**Finding the biaxial strain in the (001) plane at which CoNiPtW (Pmmm) reaches a wanted density**

At which biaxial strain in the (001) plane does the density of CoNiPtW (Pmmm) reach 15.37 g/cm³, within 0.02 g/cm³? We answer this with MACE-MPA-0 calculations in MACE 0.3.16. Runs can be performed at -0.8, 0, +0.8 and +1.6 %, but not at any intermediate setting.

Starting at 0 %, we obtain 15.65 g/cm³.

The value we have is too high, and stretching a crystal usually lowers its density. This places the next run at +1.6 %, which returns 15.37 g/cm³.

That result meets the target of 15.37 g/cm³ within the tolerance, and we stop after two runs.